We search 10 crystals of three elements for an effective hole mass of 1.0 mₑ. The tolerance is 0.1 mₑ. Candidates are calculated one at a time with PBE in VASP 6.6.1.

Earlier calculations give the minimum direct gap of each candidate. The table lists these values.

```
candidate  structure  minimum direct gap (eV)
LiBS2            R3m                      1.1
RbAgSe        I4/mmm                      1.8
Zn6Se5S         P3m1                      1.2
Ga2In3P5       I-4m2                      0.7
Ba2MgBr6       P-3m1                      3.3
GaInN2        Pmn2_1                      0.3
Zn3CdS4          R3m                      1.5
B4Sb3P          Amm2                      0.6
La4N2O3         Pnnm                      2.3
BaCaH4        Pmn2_1                      3.2
```

Earlier results for crystals of three elements show a trend. Those with a larger minimum direct gap mostly have a larger effective hole mass. We use this to guide the choice.

We start with GaInN2. The result is 0.1 mₑ. Too low. The next choice is Zn6Se5S, whose minimum direct gap is larger, at 1.2 eV. Its result is 0.3 mₑ. The last result is too low. So the next candidate has a larger minimum direct gap: RbAgSe, at 1.8 eV. It gives 1.1 mₑ. This is the crystal we wanted. No further candidates are needed.